Among 11 crystals that contain arsenic, the one with a maximum zone-centre phonon frequency without LO shift of 403.58 cm⁻¹ is to be found, to within 4.00 cm⁻¹. The candidates are calculated one at a time in tblite 0.8.0 with GFN1-xTB. From earlier calculations, the volume per atom is already available for every candidate. These values are shown below.

```
candidate	volume per atom (Å³)
In5As4P (Imm2)	27.758
In4AsP3 (Amm2)	26.915
Al2Ga3BiAs4 (R3m)	25.613
AlGa3SbAs3 (Cm)	24.566
In7As3P4 (Cm)	27.159
Al3As2P (I-4m2)	21.525
Al7GaAs4P4 (Pmm2)	21.615
AlGa7Sb2As6 (R3)	22.692
Al3Ga3As5P (P3m1)	22.585
Al4As3P (R3m)	21.561
AlGa2As2P (Imm2)	22.729
```

From earlier results it is known that, for crystals that contain arsenic, the maximum zone-centre phonon frequency without LO shift is mostly lower when the volume per atom is larger. This rule, which is limited to crystals that contain arsenic, is followed here. The first candidate is In5As4P, for which a maximum zone-centre phonon frequency without LO shift of 330.65 cm⁻¹ is obtained. This result is too low, so a crystal with a smaller volume per atom is chosen next: AlGa2As2P, whose volume per atom is 22.729 Å³. It gives 378.93 cm⁻¹. A smaller volume per atom should bring the value up, so Al3As2P is chosen, with 21.525 Å³. Its result is 400.66 cm⁻¹. The target, 403.58 cm⁻¹, is met within the tolerance, so the search ends with this crystal after three runs.